**Finding the pressure that gives Al2Cu (antifluorite) the lattice parameter a we want**

Here we're looking for the pressure that gives Al2Cu (antifluorite) a lattice parameter a of 5.6538 Å, within 0.0100 Å. The calculations are done with r2SCAN in VASP. Keep in mind that the choices are 0, 5, 10 and 20 GPa. We can't do a run at any other setting.

Starting at 0 GPa, we get 5.7317 Å. So far the result is too high. The physics helps here: pressure usually shortens the lattice parameters. Following that, we pick 5 GPa, which comes out at 5.6505 Å.

That lands inside the tolerance around the target of 5.6538 Å, so we stop. For the record, interpolation between the runs puts exactly 5.6538 Å at about 4.80 GPa.